Calculations with Stillinger-Weber in LAMMPS 22 Jul 2025 were used to determine at which biaxial strain in the (0001) plane the mean nearest-neighbour distance of Zn2CdHgSe4 (P3m1) came to 2.512 Å, within 0.001 Å. Only the settings 0, +1, +2 and +3 % were available for the runs.

The first value obtained, at 0 %, was 2.506 Å.

At this stage the result was too low. It is known that stretching a crystal usually moves its atoms apart, so the search moved to +1 %. There the value was 2.512 Å.

This met the target within the tolerance, which concluded the search.